At which biaxial strain in the (001) plane does the strain normal to the plane of BaSrZr2O6 (P4/mmm) reach -0.32 %, within 0.07 %? Calculations with PET-MAD-S 1.6 in UPET 0.3.1 answer this. Calculations are available only at the following settings: -1.5, -0.75, +0.75 and +1.5 %.

At +1.5 %, the first calculation gives -0.64 %.

The value so far is too low. Since a crystal that is stretched in a plane usually gets thinner across it, the next setting should lie on the side this indicates, so we try -0.75 %. It gives 0.34 %.

A linear estimate from the last two runs puts the target at about +0.77 %. The nearest setting we can use is +0.75 %, and it gives -0.33 %.

This is within the tolerance of the target, so the search ends here.

The following table gathers every run from this section, in the order in which it was performed.

| strain (%) | normal strain (%) |
|---|---|
| 1.5 | -0.64 |
| -0.75 | 0.34 |
| 0.75 | -0.33 |